Finding the biaxial strain in the (001) plane at which MoGe2 (I4/mmm) reaches a given volume per atom

Runs with PBE in VASP 6.6.1 were made to find the biaxial strain in the (001) plane at which MoGe2 (I4/mmm) had a volume per atom of 15.514 Å³, within 0.020 Å³. The set of settings at which runs could be made was restricted to -0.5, 0, +0.5 and +1 %.

At 0 %, the first run gave 15.401 Å³.

At this point the result was too low. It is known that stretching a crystal usually gives it more volume. The search therefore moved to +0.5 %, which gave 15.519 Å³.

The tolerance was met at this point, and the search ended.

The runs, interpolated, gave about +0.479 % as the setting for exactly 15.514 Å³.